Search over biaxial strain in the (001) plane for the target mean nearest-neighbour distance of PbF2 (fluorite)

For PbF2 (fluorite), we vary the biaxial strain in the (001) plane and calculate the mean nearest-neighbour distance with vdW-DF in SIESTA 5.4.2 until it meets 2.6485 Å, within 0.0020 Å. Only the settings -2.4, -1.2, 0, +1.2 and +2.4 % are available for runs.

Starting at +1.2 %, the calculation gives 2.6442 Å.

The value so far is too low. Since stretching a crystal usually moves its atoms apart, the search moves to +2.4 %, which gives 2.6561 Å.

The search ends without a match. +1.2 % and +2.4 % are adjacent settings whose results enclose the target of 2.6485 Å, but neither lies within the tolerance. The best result comes from +1.2 %, which gives 2.6442 Å. Interpolating linearly, the target corresponds to about +1.6 %.